The task is to find the pressure at which Al3In3Sb3As2P (Cm) has a lattice parameter b of 4.247 Å, within 0.002 Å. The calculations are carried out with PBEsol in VASP. The set of available settings is limited to 0, 0.5, 1, 1.5 and 2 GPa.

We start at 0 GPa, which gives 4.259 Å.

The current value is too high, and pressure usually shortens the lattice parameters. This points towards 0.5 GPa, where the result is 4.247 Å.

This is within the tolerance, so the search stops here.